We searched 12 crystals of space group R3m for one with a band gap of 0.543 eV, within 0.040 eV, computing the band gap of each candidate in turn with PBE+rVV10L in VASP. Before the calculations, the structures were relaxed with a different method, PBE+D3(BJ). The mean atomic mass, already known for every candidate, is listed below.

| candidate | mean atomic mass (u) |
|---|---|
| InS | 73.4 |
| Pt2PBr | 125.3 |
| GaInTeSe2 | 94.0 |
| InSe | 96.9 |
| WTeSe | 130.1 |
| In2SeS | 85.2 |
| Ga2SeS | 62.6 |
| InTe | 121.2 |
| NaYI2F2 | 67.3 |
| MoTeSe | 100.8 |
| KYI2F2 | 70.0 |
| LiYI2F2 | 64.6 |

The choice is guided by earlier results for crystals of space group R3m, in which a higher mean atomic mass mostly came with a smaller band gap. The search began with KYI2F2, with a result of 0.427 eV. The value is below the target, and the next candidate therefore has a lower mean atomic mass. For Ga2SeS, with 62.6 u, the result is 1.079 eV. A straight line through the last two results puts the target at a mean atomic mass of about 68.7 u. Of the remaining candidates, NaYI2F2 (67.3 u) comes nearest, and it gives 0.565 eV. That is close enough to the target, 0.543 eV, and the search ends with this crystal after three runs.